Which biaxial strain in the (001) plane gives BaSn2PbO6 (Amm2) the desired density

We ask at which biaxial strain in the (001) plane the density of BaSn2PbO6 (Amm2) reaches 7.84 g/cm³, within 0.02 g/cm³. PBE calculations in GPAW 26.7.0 answer this. Calculations are available only at -1.6, -0.8, 0, +0.8 and +1.6 %.

The first run, at +0.8 %, gives 7.74 g/cm³.

Because stretching a crystal usually lowers its density, a result that is too low points to -0.8 %. That setting gives 7.92 g/cm³.

A straight line through the last two points meets the target near -0.09 %. We take 0 %, the nearest setting, which gives 7.83 g/cm³.

The tolerance is met, and the search ends here.